For CdGe2SnO7 (C2), I look for the biaxial strain in the (001) plane that brings the density to 5.727 g/cm³, with a tolerance of 0.007 g/cm³. Each run is a PBEsol calculation in GPAW. The settings at which I am able to carry out runs are -2.4, -1.6, -0.8 and 0 %.

At -2.4 % the calculation gives 5.819 g/cm³. My result is too high at this point. Since stretching a crystal usually lowers its density, the next setting should be -0.8 %. It gives 5.725 g/cm³. The result is close enough to the target, so I end the search after two runs. To hit 5.727 g/cm³ exactly, interpolation between the runs points to about -0.834 %.